Sought is the crystal among 13 crystals of three elements with an effective hole mass of 3.20 mₑ, within 0.09 mₑ. The effective hole mass is calculated one candidate at a time with PBE in Quantum ESPRESSO. All structures had been relaxed with PBEsol before the values were calculated.

Earlier calculations give the following values of band gap for the candidates.

| candidate | structure | band gap (eV) |
|---|---|---|
| Al2InAs3 | P3m1 | 0.8 |
| Ti3SiO8 | P2/m | 1.5 |
| AlBP2 | P-4m2 | 0.5 |
| SnSiO4 | I4_1/amd | 2.3 |
| YNbO4 | Cmmm | 2.4 |
| CaMg2As2 | P-3m1 | 1.2 |
| RbLiSe2 | P6_3/mmc | 1.0 |
| ZrGeO4 | Cmmm | 1.5 |
| InAlSb2 | P-4m2 | 0.5 |
| Ba3SrF8 | Pm-3m | 6.6 |
| HfSnO4 | P-4m2 | 2.0 |
| ScInN2 | R-3m | 1.9 |
| Mn4Te3Se | Pm-3m | 0.3 |

In choosing among the candidates, use is made of the observation that, for crystals of three elements, a larger band gap mostly goes with a larger effective hole mass. The first candidate is InAlSb2, with an effective hole mass of 0.08 mₑ. Too low. A larger band gap is chosen next, that of YNbO4 (2.4 eV), which yields 2.30 mₑ. This is too low, so a crystal with a larger band gap is taken next: Ba3SrF8, with 6.6 eV. It gives 3.24 mₑ. The search among the crystals ends here, since this one fulfils the condition.